Locating the share of Mo replaced by Re at which Mo2SbS2 (P2_1/m) attains a given lattice parameter b

We sought the share of Mo replaced by Re at which the lattice parameter b of Mo2SbS2 (P2_1/m) reaches 3.195 Å to within 0.004 Å, using MACE-MPA-0 calculations in MACE. Runs are available at 0, 25, 50, 75 and 100 % and at no other settings.

An initial calculation at 75 % returned 3.169 Å. The value is too low, and one point alone does not indicate the direction of the trend. A second run at 50 % gave 3.195 Å. With this value inside the tolerance, the search was concluded.